Which of these 15 crystals that contain caesium has a band gap of 4.808 eV, within 0.200 eV? We find out by calculating one candidate after another with HSE06@PBE in GPAW 26.7.0. Structure relaxation was done separately, with PBE.

For each candidate we already have the mean atomic mass:

| candidate | mean atomic mass (u) |
|---|---|
| CsRb3ICl3 (Pm-3m) | 77.8 |
| CsSrI3 (cubic perovskite) | 120.2 |
| Cs4Br3Cl (Cmmm) | 100.9 |
| Cs3SbAsI9 (P3m1) | 124.1 |
| CsNaTa2O6 (P4/mmm) | 61.4 |
| CsSrI2Cl (Pm) | 102.0 |
| CsTlSnF6 (P3m1) | 63.3 |
| CsTlAs2F12 (P-1) | 44.7 |
| Cs2CaZnBr6 (Fm-3m) | 85.1 |
| CsAgF2 (P4/mmm) | 69.7 |
| Cs2GePbI6 (P4/mmm) | 130.7 |
| Cs4PbCl6 (R-3c) | 86.5 |
| CsRbGeF6 (P3m1) | 45.0 |
| Cs2PdC2 (P-3m1) | 79.3 |
| Cs8BaPbBr12 (R-3) | 107.6 |

Among crystals that contain caesium, a higher mean atomic mass has mostly gone with a smaller band gap in earlier results, so the search uses that.

Starting with CsRbGeF6, we get a band gap of 8.103 eV.

Above target. Next is Cs4Br3Cl, with a higher mean atomic mass of 100.9 u. Result: 5.441 eV.

On a straight line through the last two points, the target needs a mean atomic mass of roughly 114.2 u. Nearest among those left: CsSrI3, at 120.2 u. It gives 4.488 eV.

Linear estimate from the last two results: a mean atomic mass of about 113.7 u. The closest remaining candidate is Cs8BaPbBr12 (107.6 u). Result: 4.857 eV.

That matches the target of 4.808 eV, so this crystal is the one, found after four runs.